The question is which strain along [001] under uniaxial stress gives AlPtMo6 (Pm-3) a mean nearest-neighbour distance of 2.4972 Å, within 0.0010 Å. It is answered by calculations with PBEsol, carried out in VASP. Calculations are available only at the following settings: -2, -1, 0, +1 and +2 %.

The first run, at 0 %, gives 2.5139 Å.
It is known that stretching a crystal usually moves its atoms apart. With the current value too high, the next run therefore uses -1 % and returns 2.5051 Å.
A straight line through the last two runs reaches the target at about -1.9 %. The nearest available setting is -2 %, which gives 2.4966 Å.
This value is acceptable, being within the tolerance, and the search concludes with three runs in all.